This entry seeks, among 16 crystals that contain lithium, one with a band gap of 4.2 eV, within 0.3 eV. The band gap is calculated for one candidate at a time with G0W0@PBE in VASP. Structural relaxation preceded these calculations and was done with PBEsol.

Known values of mean atomic mass for all candidates are listed below.

\begin{tabular}{lr}
\hline
candidate & mean atomic mass (u) \\
\hline
LiBeAs (P4/nmm) & 30.29 \\
Li4ZrTiO6 (C2) & 21.90 \\
Ba2LiReO6 (Fm-3m) & 56.38 \\
CaLi2GeO4 (I-42m) & 23.82 \\
NaLiCu2Se2 (P4mm) & 52.49 \\
Li2SnF6 (P-31m) & 27.40 \\
BaLi2Se2 (I4/mmm) & 61.83 \\
LiMgF3 (cubic perovskite) & 17.65 \\
Rb2LiInCl6 (Fm-3m) & 50.54 \\
Li2ScRhO4 (P-3m1) & 28.22 \\
BaLiGaP2 (I-4m2) & 55.19 \\
LiGaC (P6\_3/mmc) & 29.56 \\
LiZnAs (half-Heusler) & 49.08 \\
Cs2LiAlH6 (Fm-3m) & 30.58 \\
LiCoSeO (R3m) & 40.21 \\
Li2TaNbO6 (R-3) & 38.37 \\
\hline
\end{tabular}

In earlier results for crystals that contain lithium, crystals whose mean atomic mass is higher mostly had a smaller band gap. The search follows this rule within the family.

The first candidate is BaLi2Se2, with a band gap of 2.9 eV.

The value is below the target. A candidate with a lower mean atomic mass, Ba2LiReO6 at 56.38 u, gives 3.4 eV.

The last two points, taken on a straight line, suggest a mean atomic mass of about 47.66 u. The best remaining match is LiZnAs, with 49.08 u, and its result is 1.4 eV.

The result for LiZnAs moved away from the target, against the rule of thumb, so the mean atomic mass is not all that counts. With the result too low, Li2TaNbO6 is chosen for its lower mean atomic mass of 38.37 u. It returns 4.2 eV.

With this result, the crystal sought has been found, and the search stops after four runs.